We seek the strain along [001] under uniaxial stress at which Li4AsH (I4_1/a) attains a volume per atom of 14.76 Å³, within 0.01 Å³, using PBEsol calculations in the unnamed code. Calculations are, however, available only at -2.25, -1.5, -0.75 and 0 %, so the answer must be drawn from these settings alone.

We begin at 0 %, which gives 14.81 Å³. Because stretching a crystal usually gives it more volume, a value that is too high indicates which side of the range to explore. The next run, at −1.5 %, yields 14.72 Å³. Drawing a straight line through the two most recent results, one expects the target at roughly −0.83 %. At −0.75 %, the nearest available setting, the value is 14.76 Å³. The result lies within the tolerance, so no further runs are needed.